To find the thickness of a hydrogen-capped film with (010) faces that brings the ionisation energy of Si3Sn (Fmm2) to 4.531 eV (within 0.030 eV), I ran a series of PBE calculations in CP2K 2026.2. For the structures I used PBEsol relaxations done in advance, with a different method from the one used here. The only settings I can do runs at are 4.8, 9.6, 14.4 and 19.2 Å.

I started at 14.4 Å and got 4.385 eV. This is below the target, but one run isn't enough to know where to go, so the second run was at 19.2 Å, giving 4.312 eV. The change moved away from the target, so the next run was at 4.8 Å, in the other direction, which gives 4.995 eV. Since 4.8 Å and 14.4 Å bracket the target, the next run was at 9.6 Å, between the two. That gives 4.542 eV. That is within the tolerance, so I stopped there.

To sum up, here is each run in the sequence I carried them out:

```
thickness (Å)  ionisation energy (eV)
14.4                            4.385
19.2                            4.312
4.8                             4.995
9.6                             4.542
```